The volume per atom of Au2IBr (Amm2) depends on the biaxial strain in the (010) plane. We look for the biaxial strain in the (010) plane that gives 28.2 Å³, within 0.1 Å³. For this we run PBE+D3(BJ) calculations in the unnamed plane-wave code. The runs are limited to -2, -1, 0, +1 and +2 %.

A first run at 0 % gives 28.0 Å³. The result so far is too low. We know that stretching a crystal usually gives it more volume. So the next run uses +1 %. It gives 28.5 Å³. Here the target of 28.2 Å³ lies between two neighbouring settings, 0 % and +1 %. Neither of their results is within the tolerance. Of the two, 0 % comes closest, at 28.0 Å³. Interpolating linearly, the target would be met at about +0.4 %.